### On the pressure at which MgO (rock salt) attains a set minimum direct gap

For MgO (rock salt), the pressure is varied until the minimum direct gap equals 7.02 eV within 0.03 eV. All runs use HSE06@PBE in GPAW 26.7.0. A separate PBEsol relaxation preceded these calculations. Runs are restricted to the settings 0, 3, 6 and 9 GPa.

The first run is made at 0 GPa. Result: 6.47 eV.

An extreme setting was used first and produced a result below the target. Only one side of the range is left to search. 6 GPa gave 6.85 eV.

A straight line through the two latest results meets the target at about 8.7 GPa. The setting 9 GPa is taken as nearest and gives 7.03 eV.

This is within the tolerance of the target, and the search ends.